**Finding the pressure that gives Ni6Pt2Si7Ge (Pm) the density we want**

For Ni6Pt2Si7Ge (Pm), we look for the pressure that brings the density to 8.37 g/cm³, within 0.03 g/cm³. Each run uses PBE in the unnamed plane-wave code. The settings we can actually compute are 0, 5, 10 and 15 GPa, and that is the full list.

We begin with 0 GPa, which gives 7.94 g/cm³.

Right now we are too low. Here the physics helps: pressure raises the density. That points us to 10 GPa, which gives 8.38 g/cm³.

This one lands close enough to 8.37 g/cm³, inside the tolerance, and the search ends.